# Indium-doped crystals: looking for a chosen substitution energy

The aim is a crystal with a substitution energy of 2.1 eV, within 0.2 eV, chosen from 10 indium-doped crystals. Candidates are calculated one by one with MACE-MPA-0 in MACE 0.3.16.

Earlier calculations give me the change in volume per atom for each candidate, as follows.

| candidate | crystal structure | defect | change in volume (%) |
|---|---|---|---|
| MnAlGe | P4/nmm | In-doped, cell of 24 atoms | 2.2 |
| Ta6SiGe | Pm-3 | In-doped, cell of 32 atoms | 1.5 |
| Ti2AlN | P6_3/mmc | In-doped, cell of 32 atoms | 1.2 |
| Si3SnO8 | C2/m | In-doped, cell of 36 atoms | 4.9 |
| HfPtSi | Pnma | In-doped, cell of 24 atoms | 2.7 |
| CdAs2 | I4_122 | In-doped, cell of 24 atoms | 0.3 |
| ZrSiO4 | I4_1/a | In-doped, cell of 60 atoms | 2.7 |
| Si5Sn | P2/m | In-doped, cell of 24 atoms | 0.0 |
| ZnGa2Se4 | I-4 | In-doped, +3% biaxial strain in the (001) plane, cell of 35 atoms | 0.7 |
| HgTe | P3_121 | In-doped, cell of 24 atoms | −0.5 |

Earlier results for indium-doped crystals show that those with a larger change in volume per atom mostly have a higher substitution energy. I use this to guide my choice. I start with In-doped Si5Sn, whose substitution energy comes out at 0.3 eV. Since the value lies below the target, I choose a crystal with a larger change in volume per atom. This is In-doped Ta6SiGe (1.5 %), which gives 2.0 eV. The result lies within the tolerance of the target, which makes this the crystal I wanted.